The question: at which biaxial strain in the (001) plane does the maximum zone-centre phonon frequency without LO shift of Ca2ZnN2 (I4/mmm) reach 685.93 cm⁻¹, within 0.50 cm⁻¹? Calculations with PBEsol in VASP 6.6.1 answer it. Only the settings -0.8, 0, +0.8 and +1.6 % are open to us.

The search starts at -0.8 %, which gives 675.61 cm⁻¹.

The first run used an extreme setting. Its value is too low. Only settings on one side remain. The next run uses +0.8 %. It gives 682.62 cm⁻¹.

Fitting a straight line to the last two runs gives about +1.56 %. So the next run is at +1.6 %. It gives 686.13 cm⁻¹.

The target was 685.93 cm⁻¹. This result lies within the tolerance, so we stop after three runs.